Finding the share of Ge replaced by Sn that gives CaGaGeH (P3m1) the wanted lattice parameter a

The aim is to locate the share of Ge replaced by Sn for which CaGaGeH (P3m1) has a lattice parameter a of 4.2497 Å, accurate to 0.0100 Å, and UPET calculations at the PET-OMAD-S level serve this purpose. Calculations are available only at 0, 33.3, 66.7 and 100 %, so the answer has to be drawn from these settings.

At 100 %, the initial calculation yields 4.3297 Å.

A value that is too high at the very end of the range leaves only the settings on one side to be tried, and the search accordingly moved to 66.7 %, where the result was 4.2557 Å.

This value is within the tolerance of the target, so no further runs were needed, and the search was complete after two runs.